### A target density among crystals of space group R-3m

Calculations with PET-OMat-S in UPET are made, candidate by candidate, to find which of 13 crystals of space group R-3m reaches a density of 8.74 g/cm³ within 0.20 g/cm³. Values of mean atomic mass, already known, are tabulated for the candidates below.

```
candidate    mean atomic mass (u)
NaNdS2                      57.84
Sc3AlN4                     27.23
FeCoNi2                     58.04
Ga4C3                       44.99
NiPdGe4                     75.94
MnCo                        56.94
Al2Cu3Ag3                   71.03
In2TeN                      92.81
Cs4Ni3HgF12                 56.81
CuPdSi4                     47.05
Li3AlNi3O8                  23.46
FeCo6                       58.49
Co3Rh                       69.93
```

The choice is guided by earlier results for crystals of space group R-3m, in which a higher mean atomic mass mostly came with a higher density. The search starts with Sc3AlN4, which gives 4.20 g/cm³. With the result too low, Co3Rh is calculated next, as its mean atomic mass of 69.93 u is higher. The value obtained is 9.75 g/cm³. A linear estimate from the last two results places the target at a mean atomic mass near 62.16 u. The closest remaining candidate is FeCo6, at 58.49 u, which yields 8.83 g/cm³. This is the crystal that was looked for. The search is concluded after three runs.